Our target is a lattice parameter b of 19.953 Å for Al5As4P (Imm2), with a tolerance of 0.070 Å. The quantity to vary is the share of As replaced by Sb. Calculations are done with PBEsol in VASP. Runs are possible only at the settings 0, 25, 50, 75 and 100 %.

Step 1: run at 50 %. The value is 20.609 Å. The value exceeds the target. We do not yet know the direction of change, so a second run is made at 0 %. The result is 19.936 Å. This lies within the tolerance, so we are done.